At which biaxial strain in the (100) plane does NbRu3O8 (Cmmm) reach a density of 6.58 g/cm³, to within 0.02 g/cm³? This is settled by GFN1-xTB calculations run in tblite. Only -2, -1, 0, +1 and +2 % are available as settings for the runs.

Run 1, at 0 %, comes out at 6.79 g/cm³. With the value too high and the fact that stretching a crystal usually lowers its density, +1 % is the next setting to run. It yields 6.69 g/cm³. A straight line through the last two runs reaches the target near +2.1 %. The nearest available setting is +2 %, which gives 6.59 g/cm³. Close enough to 6.58 g/cm³. Done after three runs.